Runs with PBE+D3(BJ) in GPAW 26.7.0 determine the pressure at which Ga3InSe2S2 (P3m1) has a minimum direct gap of 0.962 eV, within 0.010 eV. Runs are possible at 0, 1.5, 3 and 4.5 GPa only.

Starting at 0 GPa, the calculation gives 0.939 eV. The first result, from a setting at the end of the range, lies below the target. The remaining settings all lie on one side, and the search picks 1.5 GPa from them. This run returns 0.967 eV. This meets the target of 0.962 eV within the tolerance, so no further run follows.